Objective: find the biaxial strain in the (001) plane at which the density of states near the Fermi level of TaAl5CuMo (P4/mmm) reaches 0.346 states/eV per atom within 0.005 states/eV per atom. Each run is an r2SCAN calculation in GPAW. Runs are available only at the following settings: -3, -2, -1 and 0 %.

The initial calculation at −3 % yields 0.280 states/eV per atom.

The initial run, at the outermost available setting, gave a value that is too low. One side of the range is left. −1 % is tried next and yields 0.344 states/eV per atom.

This is within the tolerance, and the search ends.